Which of 9 crystals that contain phosphorus has a bulk modulus of 75.1 GPa within 1.0 GPa? To answer this, candidates were calculated one after another using SevenNet-l3i5 as implemented in SevenNet 0.13.0.

For reference, the values of mean nearest-neighbour distance obtained in earlier calculations are summarised below for all candidates.

```
candidate   structure  mean nearest-neighbour distance (Å)
GaInP2           P3m1                                2.441
InP           WC type                                2.815
Ni2SbPS2         P2_1                                2.274
Al4InP5           R3m                                2.393
CuAgSi4P6          Cm                                2.260
In4As3P          Amm2                                2.635
InP         rock salt                                2.770
Ca4TaPS8         C2/m                                2.497
Ga5InSb3P3         Cm                                2.486
```

Earlier results for crystals that contain phosphorus show that those with a larger mean nearest-neighbour distance mostly have a lower bulk modulus, and this trend was used to guide the choice of candidates. Starting with InP (WC type), the calculated bulk modulus is 53.0 GPa. Being below the target, this result points to a smaller mean nearest-neighbour distance. Ga5InSb3P3, with 2.486 Å, was therefore calculated next and gives 51.9 GPa. That Ga5InSb3P3 lies further from the target than expected shows that the mean nearest-neighbour distance is not all that matters. As the result falls short of the target, we turned to Ni2SbPS2, whose mean nearest-neighbour distance is smaller (2.274 Å). The calculated value is 82.8 GPa. From the last two results, a linear estimate gives a mean nearest-neighbour distance of approximately 2.327 Å. Among the candidates not yet calculated, Al4InP5 (2.393 Å) is nearest, and its value is 74.4 GPa. Its value matches the target of 75.1 GPa within the tolerance, so this is the crystal being looked for.